### The volume per atom of crystals that contain aluminium and a search for a set value

Goal: a volume per atom of 11.02 Å³, within 0.70 Å³, among 13 crystals that contain aluminium. Candidates are calculated singly with SevenNet-l3i5+D3(BJ) in SevenNet 0.13.0. Known values of the mean atomic mass for the candidates are listed here.

\begin{tabular}{lrr}
\hline
candidate & structure & mean atomic mass (u) \\
\hline
Zn2AlIn3O8 & R-3m & 45 \\
Al4TeSeS2 & P3m1 & 47 \\
Sc2AlGaO6 & P-6m2 & 28 \\
AlSbO4 & P3\_221 & 35 \\
Al4GaAs2P3 & P1 & 42 \\
AlIn3P4 & P3m1 & 62 \\
Al2GaBi3 & Imm2 & 125 \\
Y3AlO6 & R3 & 39 \\
AlIn2N3 & P3m1 & 50 \\
AlSb & zinc blende & 74 \\
ScAlO3 & R3c & 24 \\
Ca2Al2Se5 & P-3m1 & 59 \\
AlBPN & R3m & 21 \\
\hline
\end{tabular}

For crystals that contain aluminium, earlier results link mean atomic mass and volume per atom: where the mean atomic mass is higher, the volume per atom is mostly larger. This trend guides the choice.

1. We start with AlIn2N3 and obtain 13.95 Å³.
2. This is too high, so the next candidate has a lower mean atomic mass: Y3AlO6, at 39 u. It gives 12.73 Å³.
3. Joining the last two results by a straight line gives a mean atomic mass of about 24 u. Among those left, ScAlO3, at 24 u, is nearest. Its result is 9.83 Å³.
4. A straight line through the last two points reaches the target at a mean atomic mass near 30 u. Closest among the rest is Sc2AlGaO6, with 28 u, giving 10.77 Å³.

The match is within the tolerance, so the search over crystals is complete.